To find where the electron affinity of GeSn (zinc blende) equals 4.00 eV within 0.03 eV, we vary the thickness of a hydrogen-capped film with (110) faces and calculate each setting with PBE in VASP. We compute this quantity only at 4.4, 6.6, 8.8 and 11 Å.

We start at 6.6 Å and obtain 3.82 eV. This lies below the target, and one point cannot show how the value changes, so a second run follows at 8.8 Å. It gives 3.99 eV. With this value inside the tolerance around the target of 4.00 eV, the search concludes.